For Si (P6_3/mmc), the biaxial strain in the (10-10) plane is varied until the minimum optical phonon frequency is within 0.5 cm⁻¹ of 138.7 cm⁻¹. The runs use LAK in VASP. Only the following settings can be computed: -1, -0.5, 0, +0.5 and +1 %.

Starting at 0 %, the result is 134.5 cm⁻¹. This is below the target, and one run does not show which direction raises it, so a second run is made at -0.5 %. It gives 131.4 cm⁻¹.

A linear estimate based on the last two runs gives roughly +0.68 %. The next run uses +0.5 %, nearest to that, and yields 136.6 cm⁻¹. The last two runs define a straight line that meets the target at about +0.90 %. Running at the nearest available setting, +1 %, gives 138.6 cm⁻¹. This is within the tolerance, and the search ends here.

The following table gives every run described above, in chronological order.

\begin{tabular}{lr}
\hline
strain (\%) & min. optical phonon at Γ (cm⁻¹) \\
\hline
0 & 134.5 \\
-0.5 & 131.4 \\
0.5 & 136.6 \\
1 & 138.6 \\
\hline
\end{tabular}